At which pressure does the mean nearest-neighbour distance of LiF (rock salt) reach 1.961 Å, within 0.002 Å? Runs with PBEsol in ABINIT answer this. Runs are restricted to 0, 1.5, 3, 4.5 and 6 GPa, and the search is confined to these settings.

The first run, at 0 GPa, gives 2.007 Å. It is known that pressure usually brings the atoms closer together. Because the current value is too high, the next run used 3 GPa and obtained 1.982 Å.

By a straight line through the last two runs, the target lies at about 5.5 GPa. Taking the nearest setting, 6 GPa, the result is 1.960 Å. Since the result is within the tolerance, the search ends.